**Search among crystals of space group C2 for a given minimum direct gap**

Task: among 9 crystals of space group C2, find one with a minimum direct gap of 2.594 eV, within 0.060 eV. Method: HSE06. Program: the unnamed code. One candidate per run.

Table: mean nearest-neighbour distance for each candidate, from earlier calculations.

| candidate | mean nearest-neighbour distance (Å) |
|---|---|
| Al2Cu2SeS3 | 2.30 |
| Ga2Cu2Se3S | 2.35 |
| AlGaCu2Te2Se2 | 2.48 |
| ZnAu2SiSe2S2 | 2.29 |
| Al2Au2SeS3 | 2.32 |
| Cd2Ge2AsP3 | 2.41 |
| Al2Ag2SeS3 | 2.35 |
| Cd2Si2AsP3 | 2.34 |
| In2Ag2TeSe3 | 2.65 |

Guide for the search: in earlier results for crystals of space group C2, the minimum direct gap is mostly smaller where the mean nearest-neighbour distance is larger.

The search starts with AlGaCu2Te2Se2. Result: 1.545 eV.

The last result is too low, so the search moves to a smaller mean nearest-neighbour distance. Al2Cu2SeS3 (2.30 Å) gives 2.859 eV.

A linear estimate places the target near a mean nearest-neighbour distance of 2.34 Å. The next candidate is Cd2Si2AsP3 (2.34 Å), the closest of those remaining, with a result of 1.919 eV.

A straight line through the last two results puts the target at a mean nearest-neighbour distance of about 2.31 Å. Of the candidates left, Al2Au2SeS3 comes nearest with 2.32 Å, and it gives 2.590 eV.

The result is within the tolerance. This crystal is the answer. The search took four runs.